Among 10 crystals that contain bismuth, we look for a maximum zone-centre phonon frequency without LO shift of 616.6 cm⁻¹ with a tolerance of 20.0 cm⁻¹. The maximum zone-centre phonon frequency without LO shift of each candidate is calculated with PBEsol in the unnamed plane-wave code, one at a time. We already know the mean atomic mass of each candidate. These values are listed here.

```
candidate,structure,mean atomic mass (u)
BaAl2Pb3Bi2O12,I4mm,71.14
AlInBi2,R-3m,139.94
CuBiO2,R-3m,76.13
CaBiCN,R3m,68.77
Zr4Bi4C,I4/mmm,134.76
Al2In2BiP3,Amm2,73.19
InBi2N3,P-3m1,95.80
Ba2SrCaAg4Bi4,C2/m,139.15
BiBrO,Pnma,101.63
Co2CuBiO4,C2/m,56.80
```

For crystals that contain bismuth, earlier results give a useful rule: when the mean atomic mass is higher, the maximum zone-centre phonon frequency without LO shift is mostly lower. The choice below follows this rule.

1. First, Al2In2BiP3 is calculated. The result is a maximum zone-centre phonon frequency without LO shift of 413.2 cm⁻¹.
2. Too low. Following the rule of thumb, we pick Co2CuBiO4, with a lower mean atomic mass of 56.80 u. The result is 628.8 cm⁻¹.

This crystal meets the target of 616.6 cm⁻¹ within the tolerance. The search ends here, after two runs.